Among 12 crystals that contain chlorine, we look for one with an effective hole mass of 1.5 mₑ, to within 0.1 mₑ. Candidates are calculated one after another with r2SCAN+D3(BJ) in GPAW.

The band gap of every candidate is already known from earlier calculations. The table lists these values.

| candidate | band gap (eV) |
|---|---|
| NbCl3O (P4_2/mnm) | 2.765 |
| CsPbCl3 (cubic perovskite) | 2.302 |
| BeCl2 (Ibam) | 7.041 |
| AlCl3 (C2/m) | 5.766 |
| AgCl (rock salt) | 1.430 |
| HgCl (I4/mmm) | 2.641 |
| Bi2S2ICl (Pmn2_1) | 2.128 |
| AgBiSCl2 (Cmcm) | 1.330 |
| ScCl3 (R-3) | 4.098 |
| Cs2CdCl2F2 (P4/mmm) | 4.090 |
| CuBiTeCl2 (Cmcm) | 1.332 |
| BiClO (P4/nmm) | 2.981 |

Earlier results for crystals that contain chlorine show that those with a larger band gap mostly have a larger effective hole mass. This guides the choice of the next candidate. The first candidate is BiClO, with an effective hole mass of 1.0 mₑ. The value falls short of the target. A crystal with a larger band gap is next, ScCl3 with 4.098 eV, and it gives 1.5 mₑ. Its value matches the target of 1.5 mₑ within the tolerance, so this is the crystal we were looking for.